Looking for an ionisation energy of 6.0 eV within 0.1 eV among 10 films that contain sulfur, calculating one candidate at a time with PBEsol in Quantum ESPRESSO.

The table below gives the band gap of each candidate, taken from earlier calculations.

| candidate | crystal structure | film | band gap (eV) |
|---|---|---|---|
| CdHgSeS(11-20) | R3m | 6.4 Å | 1.084 |
| BaZnSO(100) | Cmcm | 5.9 Å | 2.035 |
| ZnBeTeS(010) | Cm | 5.8 Å | 1.577 |
| MgZn3S4(100) | Pmn2_1 | 3.8 Å | 3.182 |
| MgZn2S3(11-20) | R3m | 7.7 Å | 2.827 |
| Zn3SeS2(11-20) | P3m1 | 3.9 Å | 2.702 |
| Pb5Se3S2(100) | I4/mmm | 4.3 Å | 1.566 |
| CaPbTeS(11-20) | – | 9 Å, S at the surface | 1.467 |
| ZnBe3Se2S2(11-20) | R3m | 9.0 Å | 1.916 |
| MgHg2SeS2(11-20) | P3m1 | 8.4 Å | 1.203 |

Earlier results for films that contain sulfur show that those with a larger band gap mostly have a higher ionisation energy, which helps pick the next candidate.

First candidate: MgZn3S4(100), with an ionisation energy of 6.4 eV.

Since the value exceeds the target, the next candidate is Zn3SeS2(11-20), whose band gap is smaller at 2.702 eV. Its result is 6.0 eV.

That matches 6.0 eV within the tolerance, so this is our crystal.